The target is a volume per atom of 16.84 Å³ for RbKAl2Ge2O8 (P3), within 0.04 Å³. I varied the biaxial strain in the (0001) plane and calculated each setting with PBE in VASP. Any run would have to use one of 0, +1, +2 and +3 %.

I started at 0 %. That gives 16.32 Å³. Right now the value is too low. Since stretching a crystal usually gives it more volume, I moved to +1 %. The value there is 16.59 Å³.

Drawing a straight line through the last two points puts the target near +1.9 %. The nearest setting I can use is +2 %. It gives 16.86 Å³. This one is within the tolerance. The search is finished.